Which of 11 crystals that contain arsenic has a band gap of 0.83 eV, within 0.04 eV? To answer this, we calculate the band gap with PBE in VASP 6.6.1, one candidate at a time. Before these calculations, the structures had been relaxed with another method, PBEsol.

The table below gives the known mean atomic mass of each candidate.

```
candidate	structure	mean atomic mass (u)
AlGa7As5P3	Cm	61.4
Ga3Sb2As	P3m1	87.9
Sn6As3P	R-3m	96.8
GaAs	wurtzite	72.3
BaSrIn2As2	Pm	100.7
Ga5As4P	R3m	67.9
AlGa2As3	I-4m2	65.2
ScAs	zinc blende	59.9
GaIn2As3	I-4m2	87.4
GaIn3AsN3	P3m1	66.4
ZnSnSbAs	R3m	95.2
```

Among crystals that contain arsenic, earlier results show a general pattern: where the mean atomic mass is higher, the band gap is mostly smaller. This helps guide the search. We begin with GaIn3AsN3. Its band gap comes out as 0.00 eV. That is too low, so the next candidate should have a lower mean atomic mass: ScAs, at 59.9 u. It gives 1.54 eV. A linear estimate from the two most recent results suggests a mean atomic mass of roughly 62.9 u. The closest candidate left is AlGa7As5P3, at 61.4 u, which yields 0.97 eV. This is above the target. A higher mean atomic mass should help. AlGa2As3 has a mean atomic mass of 65.2 u, and its result is 0.83 eV. That is close enough to 0.83 eV, and the search ends with this crystal.